We search for the pressure that brings the lattice parameter c of YAlO3 (R-3) to 14.325 Å within 0.010 Å, using AM05 in SIESTA. Runs are available at 0, 2, 4 and 8 GPa and at no other setting.

We start at 8 GPa and obtain 14.056 Å. With the value too low, the study turns to the side that the physics favours, because pressure usually shortens the lattice parameters. It runs 4 GPa and obtains 14.189 Å.

The last two runs define a straight line that hits the target at about -0.1 GPa. We calculate at the nearest available setting, 0 GPa, which gives 14.323 Å. That meets the target of 14.325 Å within the tolerance, and the search stops after three runs.